For 10 crystals of space group Fmm2, the minimum optical phonon frequency is calculated with PET-MAD-S 1.6 in UPET, candidate by candidate, until one reaches 144.69 cm⁻¹ within 4.00 cm⁻¹.

Earlier calculations provide the bulk modulus for the candidates as follows.

\begin{tabular}{lr}
\hline
candidate & bulk modulus (GPa) \\
\hline
W2MoSi5Ge & 191.6 \\
Ta2W2Mo & 181.9 \\
VWMoSi6 & 191.4 \\
TaWMoSi6 & 179.2 \\
Cu12Sn3Sb & 108.0 \\
NbWMoSi6 & 180.5 \\
Ag2HgSnTe2S2 & 45.2 \\
TaNb7N8 & 263.9 \\
TiZnCu2Se2S2 & 74.6 \\
ZnRh2Ge3 & 133.2 \\
\hline
\end{tabular}

The choice of candidate follows a trend from earlier results for crystals of space group Fmm2: where the bulk modulus is higher, the minimum optical phonon frequency is mostly higher as well.

First calculated is ZnRh2Ge3. Its minimum optical phonon frequency comes out as 66.06 cm⁻¹. Too low. The next candidate, TaNb7N8, has a higher bulk modulus of 263.9 GPa and gives 171.26 cm⁻¹. Too high. The next candidate, W2MoSi5Ge, has a lower bulk modulus of 191.6 GPa and gives 143.75 cm⁻¹. At 143.75 cm⁻¹, W2MoSi5Ge meets the target of 144.69 cm⁻¹. In total, three runs were needed.